At what strain along [11-20] under uniaxial stress does the volume per atom of NbWSeS3 (P3m1) reach 18.73 Å³, within 0.02 Å³? We answer this with calculations using PBE+D3(BJ) in the unnamed code. Only the following settings are available for runs: -2, -1, 0, +1 and +2 %.

We begin at 0 % and obtain 18.61 Å³. Because stretching a crystal usually gives it more volume, a result that is too low points toward +2 %. Running at +2 %, we obtain 18.84 Å³.

If the value changes linearly, the target lies at about +1.0 %. So we take +1 %, the nearest setting, and find 18.73 Å³. The value falls within the tolerance, so no further runs are needed. In all, the search took three runs.